Screening crystals that contain selenium for a target minimum direct gap

Which of 13 crystals that contain selenium has a minimum direct gap of 1.257 eV, within 0.040 eV? We calculate the minimum direct gap one candidate at a time with PBE in Quantum ESPRESSO 7.5. We used structures previously relaxed at the PBEsol level.

For all candidates, the mean atomic mass is known in advance:

| candidate | mean atomic mass (u) |
|---|---|
| SeICl (R-3) | 80.4 |
| HgGeSe2 (Pmn2_1) | 107.8 |
| ZnPbSe2 (P3m1) | 107.6 |
| LiZr2BiSe6 (Pmm2) | 87.2 |
| Mg2SeS (P-4m2) | 39.9 |
| Hg3Pb2Te4Se (Imm2) | 160.6 |
| Tl3AsSe3 (R3m) | 132.1 |
| MgZn4Se5 (R3m) | 68.1 |
| Pb4TeSe3 (R-3m) | 149.2 |
| RuSe2 (Pa-3) | 86.3 |
| ZnSe (R3m) | 72.2 |
| BeCdTeSe (P3m1) | 82.0 |
| Cd2SeS (P3m1) | 84.0 |

Earlier results for crystals that contain selenium show that those with a higher mean atomic mass mostly have a smaller minimum direct gap, which guides our choice among them. The first candidate is Tl3AsSe3, with a minimum direct gap of 0.362 eV. Since the value falls short, we try RuSe2, whose mean atomic mass is lower at 86.3 u. It gives 0.578 eV. The result is below the target. Next is Mg2SeS, with a lower mean atomic mass of 39.9 u, giving 2.845 eV. The last two results point, on a straight line, to a mean atomic mass of about 72.4 u. The nearest remaining crystal is ZnSe, with 72.2 u, giving 1.358 eV. Fitting a straight line to the last two results gives a mean atomic mass near 74.4 u. Running SeICl, at 80.4 u, yields 1.247 eV. This is the crystal we were after, which completes the search.